For RuPbO4 (P-42_1m), the question was at which biaxial strain in the (100) plane its density would equal 8.53 g/cm³, to within 0.01 g/cm³. Runs with PBEsol in VASP were made to answer it. Only the settings -3, -2, -1 and 0 % were available for the runs.

The first run, at 0 %, gave 8.32 g/cm³. The result up to this point had been too low. As stretching a crystal usually lowers its density, −2 % lay on the side that should correct this, and it gave 8.45 g/cm³. A straight line through the last two runs reached the target at about −3.2 %. The nearest available setting was −3 %, which gave 8.53 g/cm³. This met the target within the tolerance, which concluded the search.